**Biaxial strain in the (0001) plane as a control parameter for the density of LaAgO2 (P-6m2)**

At which biaxial strain in the (0001) plane does the density of LaAgO2 (P-6m2) come to 6.279 g/cm³, within 0.020 g/cm³? This is determined from PET-OMat-S calculations carried out in UPET. The available runs are restricted to -4.5, -3, -1.5 and 0 %, and no intermediate settings can be computed.

Starting at -4.5 %, the calculation returns 6.681 g/cm³. The current value is too high. It is known that stretching a crystal usually lowers its density. The search therefore moves to -3 %, which yields 6.550 g/cm³. A linear estimate from the last two runs gives about +0.1 %. Since 0 % is the nearest available setting, it is used next, yielding 6.289 g/cm³. The result is within the tolerance, so the search is complete after three runs.